The pressure is sought at which ZnSe (zinc blende) has a band gap of 1.355 eV within 0.005 eV. Each run is a PBEsol calculation in GPAW. Settings other than 0, 0.5, 1, 1.5 and 2 GPa are not available.

The search begins at 1.5 GPa, giving 1.342 eV. Too low. One run gives no direction, so a second is made at 2 GPa: 1.369 eV. The search ends without a match. Settings 1.5 GPa and 2 GPa are neighbours whose results bracket 1.355 eV, yet both fall outside the tolerance. Closest is 1.5 GPa, at 1.342 eV, and a straight line between the two results meets the target near 1.74 GPa.